The effective hole mass of NaBr (rock salt) should come to 0.79 mₑ (tolerance 0.01 mₑ). The pressure is varied, and each setting is calculated with PBEsol in VASP. Runs can be done only at 0, 2, 4 and 6 GPa.

At 0 GPa the result is 0.95 mₑ.

First run used the outermost setting, and the value was too high. That leaves settings on one side only. Next: 4 GPa, which gives 0.83 mₑ.

A straight line through the last two runs reaches the target at about 5.3 GPa. The nearest available setting is 6 GPa, which gives 0.79 mₑ.

Close enough to 0.79 mₑ. Stopped after three runs.